# Pressure as a means to set the lattice parameter a of Si5Ge2C3 (I-4m2)

At which pressure does the lattice parameter a of Si5Ge2C3 (I-4m2) reach 3.3576 Å, within 0.0030 Å? We answer this with PBE calculations in VASP. The accessible settings are restricted to 0, 1.5, 3, 4.5 and 6 GPa.

Starting at 0 GPa gives 3.3731 Å. The result so far is too high. Given that pressure usually shortens the lattice parameters, 1.5 GPa is run next and yields 3.3571 Å. This satisfies the tolerance, and the search is complete after two runs.